Which pressure puts the volume per atom of BN (wurtzite) at 5.89 Å³, allowing 0.01 Å³ either way? Runs with PBE in ABINIT 10.8.3 provide the answer. The calculations could be run only at 0, 2, 4 and 8 GPa.

The search begins at 2 GPa, which gives 5.92 Å³. The result is too high. Basic physics says that pressure lowers the volume per atom. This makes 8 GPa the sensible next setting. It returns 5.83 Å³. A linear estimate from the last two runs puts the target near 4.0 GPa. We run at 4 GPa, the nearest setting. The result is 5.89 Å³. That is within the tolerance, so the search ends here.